This memo records a search among 13 crystals that contain calcium for a formation energy of -2.232 eV/atom within 0.100 eV/atom, calculating one candidate at a time with PBE in ABINIT 10.8.3.

Candidate volumes per atom from earlier calculations are tabulated below.

| candidate | structure | volume per atom (Å³) |
|---|---|---|
| Ca3SbAs | Pmm2 | 36.51 |
| BaCaZr2O6 | Amm2 | 14.77 |
| CaMgSi2O6 | R-3 | 11.46 |
| CaZrBi2 | R-3m | 30.25 |
| CaAl2In2 | Imm2 | 24.93 |
| CaMgGe2O6 | R-3 | 12.59 |
| Ca2PF | P-3m1 | 22.82 |
| CaHF | half-Heusler | 13.64 |
| CaGe2 | CdI2 type | 23.60 |
| Ca2NF | P-3m1 | 16.05 |
| CaF2 | fluorite | 13.91 |
| CaH2 | fluorite | 13.31 |
| CaSi2 | P4_132 | 21.59 |

Earlier results for crystals that contain calcium show that a larger volume per atom mostly goes with a higher formation energy. This guides the choice among crystals that contain calcium.

1. Ca2PF is calculated first. Its formation energy is -1.890 eV/atom.
2. The result is above the target, so the next candidate has a smaller volume per atom: CaSi2, at 21.59 Å³. It gives -0.337 eV/atom.
3. Contrary to expectation, the result for CaSi2 moved away from the target. This shows that the volume per atom does not account for everything. The search continues from here. To bring the value down, a crystal with a smaller volume per atom is taken: CaMgSi2O6, at 11.46 Å³. Its result is -2.735 eV/atom.
4. Joining the last two results by a straight line gives a volume per atom of roughly 13.58 Å³ for the target. The closest candidate left is CaHF, with 13.64 Å³. It gives -2.243 eV/atom.

This crystal satisfies the requirement, so no further candidates are checked. Total: four runs.